At which biaxial strain in the (010) plane does the band gap of Zr2HfTiO8 (C222) come to 4.34 eV, within 0.04 eV? This is determined by calculations with HSE06 in Quantum ESPRESSO 7.5. Structures used here come from an earlier relaxation with PBEsol. Only -3, -1.5, 0, +1.5 and +3 % are available as settings for the runs.

Starting at +3 %, the result is 4.20 eV. With 0 %, the next run gives 4.54 eV. This follows from the first run, which used the outermost setting and returned a value that was too low, so only one side of the range was left to search.

A straight line through the two latest points meets the target near +1.8 %, so +1.5 % is chosen. Result: 4.36 eV. This is within tolerance of the target, and the search ends.